Here we search 14 crystals that contain tin for a band gap of 1.98 eV, allowing 0.10 eV either way. Every calculation is an r2SCAN run in the unnamed code, made for one candidate before moving on. The following table lists the volume per atom of the candidates, as found in earlier calculations.

```
candidate,structure,volume per atom (Å³)
NaGaSnS4,I-4,26.1
SrZr2SnO6,P4/mmm,14.3
BaZr2SnO6,Pmm2,14.8
Si2GeSn,P4/mmm,20.1
SrSnO3,cubic perovskite,13.4
Sr2SnBiP2,P4mm,29.6
Ba3SrZr2Sn2O12,I4mm,14.3
Si3SnO8,C2,15.1
ZnSnO3,Pnma,11.0
Si7Sn,R3,19.8
MgIn2Sn,Cmmm,24.9
CuAuPd2Sn,P3m1,17.9
MgCu2SnS4,I-42m,20.6
Ga2Ag9Sn,P-3m1,17.6
```

For crystals that contain tin, earlier results indicate that the band gap is mostly smaller where the volume per atom is larger. We let this steer the search.

For the first candidate, CuAuPd2Sn, we obtain a band gap of 0.00 eV. To bring the value up, we move to ZnSnO3, whose volume per atom of 11.0 Å³ is smaller. Its result is 2.03 eV. That matches the target of 1.98 eV, so this crystal is the one sought.